At what biaxial strain in the (001) plane does CsTlF3 (Fm-3m) reach a minimum direct gap of 2.058 eV, to within 0.010 eV? I run LDA calculations in GPAW 26.7.0 to answer that. Keep in mind that the setup allows -2, -1, 0, +1 and +2 % and nothing else.

The first run, at +1 %, gives 2.286 eV. The value lies above the target. To find the direction, I add a run at 0 %, which gives 2.221 eV.

Drawing a straight line through the last two results, I expect the target near -2.5 %. I run the nearest available setting, -2 %, and get 2.063 eV. It falls within the tolerance, which ends the search after three runs.